Among 15 crystals of four elements, we look for a band gap of 6.2 eV, within 0.2 eV. Calculations with PBE0@PBE in GPAW handle one candidate at a time. The atomic positions and cells come from an earlier relaxation with PBE.

Before any calculation, the mean atomic mass of every candidate is at hand:

| candidate | structure | mean atomic mass (u) |
|---|---|---|
| ZrSi4GeN8 | Pm | 27.7 |
| Y4AlInN6 | Pmmm | 48.5 |
| NaSr3BiO6 | R-3c | 53.7 |
| Hf2GeSnO8 | Immm | 56.4 |
| CaLiInF6 | P-31c | 30.6 |
| Li2NbAsO6 | R3 | 27.8 |
| SnPbTeSe | R3m | 133.1 |
| Cd8Te3Se3S2 | Pm | 98.9 |
| Hf2SiGeO8 | Cmm2 | 48.8 |
| Cs4HBr2F | Cmmm | 88.9 |
| ZnCdHgS3 | P3m1 | 79.1 |
| BeCd2SeS2 | P3m1 | 62.8 |
| ZnAlInO4 | R3m | 38.7 |
| Mg2SiGeN4 | Pc | 25.7 |
| CaYAlO4 | I4mm | 31.4 |

The choice of candidates draws on a trend seen in crystals of four elements. There, a higher mean atomic mass mostly goes with a smaller band gap.

1. The first candidate is Hf2SiGeO8. Its band gap comes out at 5.2 eV.
2. This is below the target. A candidate with a lower mean atomic mass should help, and CaYAlO4 has one, at 31.4 u. Its result is 6.1 eV.

That makes this crystal the answer. It took two runs to find it.